Which of the films that contain lithium has the wanted work function

The task is to find which of 14 films that contain lithium has a work function of 4.0 eV, to within 0.1 eV. We work through the candidates one by one. The calculations use PBE in VASP. The table below lists the mean nearest-neighbour distance of each candidate. These values come from earlier calculations.

| candidate | crystal structure | film | mean nearest-neighbour distance (Å) |
|---|---|---|---|
| Li2MgCd(110) | Heusler | 11.8 Å | 2.86 |
| Li2Mg2Sc(110) | – | 9 Å, Sc at the surface | 2.95 |
| LiHg3(0001) | P6_3/mmc | 12.0 Å | 3.05 |
| LiNiP(100) | P4/nmm | 7.5 Å | 2.32 |
| LiAg(110) | CsCl type | 13.5 Å | 2.72 |
| LiPd2Sn(110) | – | 9 Å, Sn at the surface | 2.67 |
| LiZn(111) | Fd-3m | 14.2 Å | 2.63 |
| LiC6(10-10) | P6/mmm | 3.7 Å | 1.47 |
| LiZn3(0001) | P6_3/mmc | 6.6 Å | 2.74 |
| LiPt(11-20) | WC type | 5.5 Å | 2.62 |
| LiHg(001) | – | 8 Å, Li at the surface | 2.83 |
| Na2LiSn(10-10) | P6_3/mmc | 13.0 Å | 2.94 |
| LiAl3(100) | – | 10 Å, Al at the surface | 2.80 |
| LiFeO2(001) | I4_1/amd | 6.3 Å | 2.02 |

Among films that contain lithium, a larger mean nearest-neighbour distance mostly goes with a smaller work function. This is known from earlier results. It guided my choice.

Our first candidate is LiAg(110), with a calculated work function of 3.5 eV. The result is below the target. The next candidate should have a smaller mean nearest-neighbour distance. We choose LiPt(11-20), at 2.62 Å. It gives 4.0 eV. This result is within the tolerance, so the search is over. This is the crystal we wanted.